In this example we want to find the biaxial strain in the (0001) plane at which the density of Ge4SnC3 (P3m1) comes to 5.560 g/cm³, within 0.007 g/cm³. We answer this with calculations using PBE in GPAW 26.7.0. Only 0, +0.5, +1 and +1.5 % are available as settings for the runs, and any answer must be chosen from among them.

Our first calculation, at 0 %, yields 5.704 g/cm³. With a value that is too high, we can use what physics tells us to pick the next setting. In this case stretching a crystal usually lowers its density, which points toward +0.5 %, and that setting gives 5.659 g/cm³. The last two runs define a straight line that crosses the target at around +1.60 %. At +1.5 %, the closest setting to that, the result is 5.564 g/cm³. The result lies within the tolerance, which means the search is finished. Reaching 5.560 g/cm³ took three runs.